The aim here is to find the pressure that gives Bi2TeO6 (Cmce) a minimum direct gap of 2.983 eV, within 0.010 eV. All runs use HSE06, in VASP. These calculations start from structures relaxed with r2SCAN. Runs are available only at 0, 3, 6 and 9 GPa.

The first setting is 0 GPa. It gives 2.815 eV. The opening run used the extreme setting at one end. Its result was too low. So the search moves inward to 6 GPa. This gives 2.989 eV. With this, the target is reached. Two runs were needed in total. By interpolation between the runs, 2.983 eV itself would lie at about 5.79 GPa.